Which pressure gives Te (Pm-3m) the right density

We want to find the pressure at which Te (Pm-3m) has a density of 7.14 g/cm³, give or take 0.02 g/cm³. To get there, we run LDA in CP2K. We can only run it at 0, 1, 2 and 4 GPa, so those are the settings to pick from.

Our first run is at 0 GPa, and it comes out at 6.73 g/cm³.

So far the result is too low. The physics helps here: pressure raises the density. Following that, we pick 2 GPa, which comes out at 6.95 g/cm³.

From a straight line through the last two runs, the target should be around 3.7 GPa. We run at 4 GPa, the nearest available setting, and get 7.14 g/cm³.

That's within the tolerance of the target, so we can stop here.